To determine the share of O replaced by Se at which AuPO4 (C2/c) attains a lattice parameter b of 6.69 Å, within 0.05 Å, a series of PET-OMAD-S calculations was carried out in UPET. Only the settings 0, 4.17, 6.25 and 12.5 % can be examined, as the runs are restricted to these values.

A first run at 6.25 % produces 6.80 Å. The result lies above the target. To find out which way to go, a further run at 12.5 % was performed, which gives 7.30 Å. According to a linear estimate from the last two runs, the target lies near 4.9 %. At 4.17 %, the nearest setting available, the calculation yields 6.57 Å. Between 4.17 % and 6.25 %, two adjacent settings among those available, the result passes through the target of 6.69 Å without either one falling within the tolerance. Of these, 6.25 % is closer, at 6.80 Å, and linear interpolation suggests the target would be met at about 5.3 %.